## Strain along [100] under uniaxial stress and the transverse strain of Ge2TeS (Cm)

At which strain along [100] under uniaxial stress does the transverse strain of Ge2TeS (Cm) reach 0.229 %, within 0.050 %? rev-vdW-DF2 calculations in CP2K answer this. The answer is limited to the computed settings, which are -2.4, -1.2, +1.2 and +2.4 %.

The search begins at +1.2 % with a result of −0.224 %. The last result is too low. As a crystal that is stretched in one direction usually shrinks across it, the next candidate is −2.4 %, whose run gives 0.472 %.

Drawing a straight line through the last two runs puts the target near −1.1 %. The closest available setting is −1.2 %, which gives 0.231 %. The result lies within the tolerance, and the search stops here.

The table that follows lists each run described above, in order.

| strain (%) | transverse strain (%) |
|---|---|
| 1.2 | −0.224 |
| −2.4 | 0.472 |
| −1.2 | 0.231 |